# Matching a target formation energy across crystals that contain indium

Among 12 crystals that contain indium, we look for a formation energy of -1.437 eV/atom, within 0.060 eV/atom. One candidate at a time, PBEsol calculations in Quantum ESPRESSO give the formation energy. The following table gives the volume per atom of the candidates, taken from earlier calculations.

```
candidate          structure  volume per atom (Å³)
Li4InAu2Sn               R3m                 16.59
AlIn2As3               P-3m1                 21.10
AgInTe2                 P3m1                 33.36
AlInO3      cubic perovskite                  9.94
Ga4InSb5               I-4m2                 29.72
Zn2In2O5            P6_3/mmc                 12.83
In5SbP4                  R3m                 27.04
In5As3P2                Imm2                 27.02
InAlN2                  P3m1                 12.92
ScGaIn2N4               P3m1                 14.08
CuInS2                  R-3m                 22.33
InSn               NiAs type                 27.90
```

We choose candidates using a trend from earlier results for crystals that contain indium: where the volume per atom is larger, the formation energy is mostly higher.

The first candidate is In5As3P2, and its formation energy comes out as -0.198 eV/atom. Since the value is too high, we try Zn2In2O5, which has a smaller volume per atom (12.83 Å³). It gives -1.503 eV/atom. A straight line through the last two results puts the target at a volume per atom of about 13.55 Å³. Of the crystals left, ScGaIn2N4 comes nearest, with 14.08 Å³. It gives -0.563 eV/atom. The result is too high. Next comes InAlN2, whose volume per atom is smaller at 12.92 Å³, and it yields -0.656 eV/atom. The search ends here without a match. The results so far and the search rule place the wanted crystal at a volume per atom between 12.83 Å³ and 12.92 Å³, but none of the untried candidates falls in that range. The closest result is that of Zn2In2O5, at -1.503 eV/atom.